# Finding the strain along [001] under uniaxial stress that gives PbTiO3 (P4mm) the wanted volume per atom

We want the strain along [001] under uniaxial stress that brings the volume per atom of PbTiO3 (P4mm) to 12.908 Å³, allowing 0.020 Å³ either way. Calculations with PBEsol in Quantum ESPRESSO settle this. Calculations are only available at the following settings: -1.5, 0, +1.5 and +3 %.

Our first run is at +1.5 % and gives 12.808 Å³.

With the value too low at this point, the physics helps: stretching a crystal usually gives it more volume. Following that, the next setting is +3 %, which gave 12.918 Å³.

With that, the result is within the tolerance and the search is done.